The question is which of 11 crystals that contain sulfur has a transverse speed of sound of 1.5 km/s, within 0.1 km/s. The transverse speed of sound is calculated for one candidate at a time with MACE-MPA-0 in MACE 0.3.16. Already known for all candidates, the mean atomic mass is listed below.

```
candidate    structure  mean atomic mass (u)
Cd2Bi2S4IBr         Cm                 97.78
NaFe2S4           P2/m                 37.56
Si2SnS3O3           P1                 35.45
Zr2Ti2SeS7          Cm                 48.46
SnPb3Te3S       P4/mmm                144.40
AlPS4              I-4                 31.03
Al3GaS6             R3                 34.30
Ge4Te3S            R3m                 88.17
FeCo4CuS8        F-43m                 43.69
Zn3CdSeS3         Amm2                 60.46
Mg2PbS3          P-3m1                 58.66
```

Among crystals that contain sulfur, a higher mean atomic mass has mostly gone with a lower transverse speed of sound in earlier results. The choice of candidates follows this trend.

First in line is AlPS4, whose transverse speed of sound is 2.7 km/s. With the result too high, Cd2Bi2S4IBr is chosen for its higher mean atomic mass of 97.78 u. It yields 1.5 km/s. Thus the crystal being looked for is found after two runs.